## Screening crystals that contain lanthanum for a target maximum zone-centre phonon frequency without LO shift

Among 10 crystals that contain lanthanum, we look for a maximum zone-centre phonon frequency without LO shift of 491 cm⁻¹, allowing 20 cm⁻¹. Candidates are calculated one after another with PBEsol in the unnamed plane-wave code. Earlier calculations provide the following mean nearest-neighbour distances for the candidates.

```json
[
  {"candidate": "LaSc2S4Cl", "structure": "P4/mmm", "mean nearest-neighbour distance (Å)": 2.5268},
  {"candidate": "LaBO3", "structure": "Pnma", "mean nearest-neighbour distance (Å)": 1.5849},
  {"candidate": "LaYSc2O6", "structure": "P4/mmm", "mean nearest-neighbour distance (Å)": 2.1547},
  {"candidate": "LaCr2B6", "structure": "Immm", "mean nearest-neighbour distance (Å)": 1.9744},
  {"candidate": "La2SnPbO6", "structure": "R-3", "mean nearest-neighbour distance (Å)": 2.1787},
  {"candidate": "LaAl2BiO6", "structure": "R32", "mean nearest-neighbour distance (Å)": 2.0072},
  {"candidate": "La2HfFeS6", "structure": "Fm-3m", "mean nearest-neighbour distance (Å)": 2.4309},
  {"candidate": "LaIr5", "structure": "P6/mmm", "mean nearest-neighbour distance (Å)": 2.7087},
  {"candidate": "LaNiBP", "structure": "P4/nmm", "mean nearest-neighbour distance (Å)": 2.2193},
  {"candidate": "LaCuO2", "structure": "P6_3/mmc", "mean nearest-neighbour distance (Å)": 1.9475}
]
```

Earlier results for crystals that contain lanthanum show that those with a larger mean nearest-neighbour distance mostly have a lower maximum zone-centre phonon frequency without LO shift, which guides our choice among them.

LaCuO2 comes first, and its maximum zone-centre phonon frequency without LO shift is 706 cm⁻¹. To bring the value down, the search moves to a larger mean nearest-neighbour distance and takes La2SnPbO6 (2.1787 Å), which gives 589 cm⁻¹. A linear estimate from the last two points suggests a mean nearest-neighbour distance near 2.3724 Å. Of those left, La2HfFeS6, at 2.4309 Å, comes closest and yields 497 cm⁻¹. The search ends here, since this crystal is the one that matches 491 cm⁻¹.